Among 13 crystals of space group P3m1, the one with a Debye temperature of 442.4 K, within 20.0 K, was sought. The Debye temperature was calculated for one candidate at a time with PET-OMat-S in UPET 0.3.1.

The candidates are listed below together with their mean nearest-neighbour distance, as determined in earlier calculations.

```
candidate    mean nearest-neighbour distance (Å)
Cd2Hg2Te3Se                               2.8106
CoPdPt                                    2.6170
Ga3InN4                                   1.9848
Al3CoCu                                   2.4337
In3P2N                                    2.3840
Zr2WMo3N6                                 2.1986
Sr2SbCl                                   3.0790
RuW3N4                                    2.0114
TiCuAg                                    2.6992
ZrNb2Mo3N6                                2.1690
MnMoH                                     1.9259
MoSiC2                                    1.9314
Ni2AuPtSi2                                2.3408
```

Among crystals of space group P3m1, a larger mean nearest-neighbour distance has been found in earlier results to go mostly with a lower Debye temperature, and the choice of candidates was guided accordingly.

The first candidate is RuW3N4, whose Debye temperature was calculated as 346.5 K. Too low a result led to the choice of a crystal with a smaller mean nearest-neighbour distance, namely MnMoH (1.9259 Å), which yielded 431.7 K. With this, the sought crystal was found after two runs in total.